One candidate at a time, the maximum instantaneous d-shell moment of 9 crystals that contain vanadium is calculated with PBEsol+DMFT in w2dynamics 1.1.5 on the bands of Quantum ESPRESSO 7.5 until one comes to 1.86 μB within 0.01 μB. Before the calculations, the structures were relaxed using r2SCAN. The DMFT results are for the paramagnetic state at 600 K.

The maximum lasting d-shell moment of each candidate, from earlier calculations, is listed below.

```
candidate  structure  max. lasting moment of a d shell (μB)
VGaS2           R-3m                                   0.39
TaVSi2P2        P4mm                                   0.11
V2InN       P6_3/mmc                                   0.30
VSe          WC type                                   0.56
TaVSi         P4/nmm                                   0.51
Nb2V2CN3        P3m1                                   0.23
Ta3VN5            Cm                                   0.67
VRe        CsCl type                                   0.07
TaVB4           Pmma                                   0.27
```

For crystals that contain vanadium, earlier data link a larger maximum lasting d-shell moment to a larger maximum instantaneous d-shell moment in most cases, and this steers the selection. Starting with VRe, the calculated maximum instantaneous d-shell moment is 1.76 μB. That is too low. The next candidate has a larger maximum lasting d-shell moment: TaVB4 (0.27 μB), which gives 1.81 μB. Drawing a straight line through the last two points gives a maximum lasting d-shell moment of roughly 0.47 μB. Nearest among the rest is TaVSi (0.51 μB), yielding 1.99 μB. The straight line through the two latest results meets the target at a maximum lasting d-shell moment near 0.34 μB. The next candidate, V2InN (0.30 μB), returns 1.87 μB. The search ends with this crystal, which meets the target after four runs.